Which biaxial strain in the (0001) plane gives Li2Ga4PtRh (R-3m) the volume per atom we want

Take Li2Ga4PtRh (R-3m). Which biaxial strain in the (0001) plane gives it a volume per atom of 14.511 Å³, to within 0.030 Å³? We'll find out by running PBE in GPAW. Runs are possible at -1, 0, +1 and +2 %. That's the full list.

Start with -1 %. It comes out at 14.320 Å³. Right now we are too low. Here is the physics: stretching a crystal usually gives it more volume. That points to +1 %. The result is 14.704 Å³. The straight line through the last two results reaches the target near 0.0 %. So next is 0 %, the closest we have. That gives 14.507 Å³. That is close enough to 14.511 Å³. The search is done after three runs.